# Search for a target volume per atom among crystals that contain molybdenum

Calculations with MACE-MPA-0 in MACE, carried out for one candidate at a time, are used to find which of 11 crystals that contain molybdenum has a volume per atom of 15.882 Å³ within 0.300 Å³. For each candidate, the mean atomic mass is available in advance:

| candidate | structure | mean atomic mass (u) |
|---|---|---|
| VMoN2 | P-3m1 | 43.7 |
| NiMo2 | fluorite | 83.5 |
| TaMo3Si4Ge4 | I4mm | 72.6 |
| CrMoB4 | Immm | 31.9 |
| VMoB2 | I4_1md | 42.1 |
| Ti2WMoC2 | P3m1 | 66.6 |
| WMo3C4 | Imm2 | 65.0 |
| WMo7N8 | P2/m | 60.5 |
| GaMo4Se8 | F-43m | 83.5 |
| WMo | Imma | 139.9 |
| TaWMo2P4 | Pmm2 | 85.1 |

For crystals that contain molybdenum, previous results show a larger volume per atom in most cases where the mean atomic mass is higher. This relation directs the search.

The search begins with VMoN2, whose volume per atom comes out as 9.526 Å³. Since the result is too low, TaWMo2P4 is chosen next for its higher mean atomic mass (85.1 u). Its calculation yields 14.457 Å³. As the result falls short of the target, the next candidate has a higher mean atomic mass. This is WMo, at 139.9 u, which gives 15.853 Å³. This crystal is therefore the one sought, and the search ends.